Which biaxial strain in the (110) plane gives HfSiO4 (I4_1/amd) the strain normal to the plane we want

This search looks for the biaxial strain in the (110) plane that gives HfSiO4 (I4_1/amd) a strain normal to the plane of 2.256 %, within 0.200 %. All runs use HSE06 in the unnamed code. Runs can only be done at the following settings: -2, -1, +1 and +2 %.

Starting at -1 %, we get 1.170 %. The value so far is too low. Since a crystal that is stretched in a plane usually gets thinner across it, the next setting to try is -2 %, and it gives 2.354 %. This is close enough to the target of 2.256 %, which ends the search after two runs. If we interpolate between the runs, the value would be exactly 2.256 % at about -1.92 %.